### Screening crystals that contain barium by mean nearest-neighbour distance

The target was a mean nearest-neighbour distance of 2.1841 Å, within 0.0300 Å, among 11 crystals that contain barium. Calculations used r2SCAN in VASP, one candidate at a time. Each candidate's mean atomic mass was available in advance and is tabulated here.

| candidate | structure | mean atomic mass (u) |
|---|---|---|
| Ba2TaBiO6 | Pmm2 | 76.1 |
| BaTiSe3 | P4mm | 84.4 |
| BaHfAl2O6 | P4/mmm | 46.6 |
| BaCaAsI | Pmm2 | 94.8 |
| Ba2AlOsSe6 | Fm-3m | 96.6 |
| BaCaF4 | R-3m | 42.2 |
| BaSrHfSnO6 | P2/m | 61.8 |
| BaPtS3 | P6_3/mmc | 85.7 |
| Ba3ZrHf2O9 | P4/mmm | 66.9 |
| Ba2SrSi6N2O12 | P3 | 32.6 |
| BaSrTa2O6 | P4/mmm | 68.3 |

Among crystals that contain barium, a higher mean atomic mass had mostly gone with a larger mean nearest-neighbour distance in earlier results. The search used this as a guide, within crystals that contain barium only.

First, Ba2SrSi6N2O12 was calculated. Its mean nearest-neighbour distance came out as 1.7661 Å. Too low. A higher mean atomic mass was sought, and Ba3ZrHf2O9, at 66.9 u, gave 2.2565 Å. The last two results, joined by a straight line, pointed to a mean atomic mass of about 61.8 u. Among the remaining crystals, BaSrHfSnO6 was closest at 61.8 u, giving 2.2132 Å. The match was found here, after three runs.